At which share of Al replaced by Ga does the lattice parameter a of Al2O3 (R-3c) reach 5.05 Å, to within 0.01 Å? Calculations with WC in SIESTA are used to find out. Only the settings 0, 25, 50, 75 and 100 % are available for calculation.

We begin at 25 %, which gives 4.86 Å.

The result falls short of the target, but it does not tell us which way to go. A second run at 75 % gives 4.98 Å.

Moving in the same direction, since the last step did not go far enough, we try 100 % and obtain 5.04 Å.

Since this is close enough to 5.05 Å, the search ends at this point.